Finding the biaxial strain in the (0001) plane that gives In2Se3 (R-3c) a chosen in-plane stress

The in-plane stress of In2Se3 (R-3c) is to be brought to −2.0 GPa, within 0.2 GPa, by choosing the biaxial strain in the (0001) plane. r2SCAN calculations in VASP 6.6.1 are used. Calculations are available only at -1.6, -0.8, +0.8 and +1.6 %.

The first run is made at +1.6 %. The result is 1.9 GPa.

The last result was too high. In general, more stretching needs more tensile stress. This led to −0.8 % as the next setting, with a result of −1.0 GPa.

The last two runs define a straight line. It meets the target at about −1.63 %. The next run is at −1.6 %, the nearest setting. The result is −2.1 GPa.

This is within the tolerance, and the search ended.